Locating the biaxial strain in the (0001) plane at which W3MoTe2Se6 (P3m1) attains a given band gap

Using GLLB-SC in GPAW, we determined the biaxial strain in the (0001) plane required for the band gap of W3MoTe2Se6 (P3m1) to equal 0.969 eV within 0.004 eV. All calculations were carried out on structures relaxed beforehand with PBE+D3(BJ). Runs are available at -1.5, -0.75, 0, +0.75 and +1.5 % and at no other settings.

The first run was performed at -1.5 % and gave 1.020 eV. An extreme setting was used for the first run, and its value exceeded the target. The remaining candidates therefore all lay to one side of it. Moving to 0 % gave 0.971 eV. The result is within the tolerance, and no further runs were needed. In total the search took two runs.